Calculations with rVV10 in the unnamed plane-wave code are used to answer one question: at which pressure does HSeC2 (C2/c) reach a minimum direct gap of 0.58 eV, within 0.02 eV? Runs can only be made at 0, 2, 4, 6 and 8 GPa.

The search begins at 0 GPa, and this run gives 0.85 eV. The first setting tried was the outermost one available. The value it produced was too high. Only one direction is left open. The next run uses 2 GPa and returns 0.72 eV.

The last two runs define a straight line. It meets the target at about 4.2 GPa, so we take the nearest setting, 4 GPa. The result is 0.59 eV. This meets the target of 0.58 eV within the tolerance. The search took three runs.